## The Young's modulus of crystals that contain cadmium and the selection of a candidate

Calculations with MACE-MPA-0 in MACE are used, one candidate at a time, to find which of 9 crystals that contain cadmium has a Young's modulus of 73 GPa to within 2 GPa. The table below lists the formation energy of each candidate, taken from earlier calculations.

\begin{tabular}{lrr}
\hline
candidate & structure & formation energy (eV/atom) \\
\hline
TaCd2SbAs4 & Pmm2 & 0.041 \\
Zn3Cd2Se4S & R3m & -0.683 \\
Mg2ZnCdSeS3 & Amm2 & -1.011 \\
CdSnO3 & R3c & -1.557 \\
CdTe & wurtzite & -0.494 \\
MgZn2CdO4 & P1 & -1.723 \\
In2Cd2O5 & P6\_3/mmc & -1.432 \\
Mg2ZnCdAgAu & P-6m2 & -0.226 \\
ZnCd2HgS4 & Pm & -0.544 \\
\hline
\end{tabular}

Among crystals that contain cadmium, a higher formation energy has mostly gone with a lower Young's modulus in earlier results, and the choice of candidates follows this.

With TaCd2SbAs4 as the first candidate, the result is 21 GPa. The result is too low, so the next candidate should have a lower formation energy: Zn3Cd2Se4S, at -0.683 eV/atom, which gives 52 GPa. Linear estimation from the last two results gives a formation energy of about -1.173 eV/atom. Of the remaining crystals, Mg2ZnCdSeS3, at -1.011 eV/atom, lies nearest, and it yields 52 GPa. Too low a result points to a lower formation energy, and In2Cd2O5, at -1.432 eV/atom, is calculated next, yielding 72 GPa. The tolerance is satisfied, which identifies this crystal as the one the search was looking for.